Which biaxial strain in the (001) plane yields an in-plane stress of 2.79 GPa (within 0.60 GPa) for InFePN (Pmm2)? We answer with PBEsol calculations in GPAW 26.7.0. Runs are possible at -3, -1.5, +1.5 and +3 %, and at no other setting.

We begin with +3 %. The result is 5.77 GPa. The current result is too high. We use the fact that more stretching needs more tensile stress and choose -1.5 % as the next setting. This run gives -3.60 GPa. Through the last two results, a straight line hits the target near +1.6 %. At +1.5 %, the nearest setting we can use, we get 3.06 GPa. We accept this result, since it falls within the tolerance around the target 2.79 GPa. The search ends after three runs.